The aim is to find the strain along [100] under uniaxial stress at which SrHfO3 (Imma) has a density of 7.746 g/cm³, within 0.004 g/cm³. The density is calculated with PBEsol in VASP. For this search, runs are limited to -1, -0.5, 0, +0.5 and +1 %.

The first run, at 0 %, gives 7.758 g/cm³.

So far the result is too high. It is known that stretching a crystal usually lowers its density. The next setting is therefore +0.5 %, and it yields 7.738 g/cm³.

Neither 0 % nor +0.5 % reaches the tolerance, although the target of 7.746 g/cm³ lies between their results and the two settings are neighbours. The search therefore ends without a match. Closest: +0.5 %, with 7.738 g/cm³. By linear interpolation, the target would be reached at about +0.30 %.